### Determination of the share of P replaced by As at which AlP (R-3m) attains a specified density

The question considered is which share of P replaced by As brings the density of AlP (R-3m) to 2.218 g/cm³, with a tolerance of 0.060 g/cm³. It is answered by PBE calculations in GPAW 26.7.0. Calculations are available only at the following settings: 0, 25, 50, 75 and 100 %.

The first run, at 25 %, gives 2.574 g/cm³. The value is higher than required. A second run, at 75 %, is needed to see which way it changes, and it gives 3.184 g/cm³. As the previous step increased the distance from the target, the next run is at 0 %, on the opposite side. It yields 2.235 g/cm³. The result is close enough to 2.218 g/cm³, so no further runs are needed. The search took three runs.